Using GFN1-xTB in tblite, we search for the biaxial strain in the (0001) plane at which the minimum direct gap of WSeS (P-6m2) equals 1.40 eV, give or take 0.02 eV. Calculations are available only at -1, 0, +1 and +2 %, so the answer has to be one of these settings.

Starting at 0 %, we find 1.26 eV. This is too low, and a single run does not tell us which way to move, so a second run is made at +2 %. It gives 0.98 eV. The linear estimate from the last two runs is about -1.0 %. The nearest setting we can use is -1 %, giving 1.41 eV. That is close enough to 1.40 eV, and the search stops after three runs.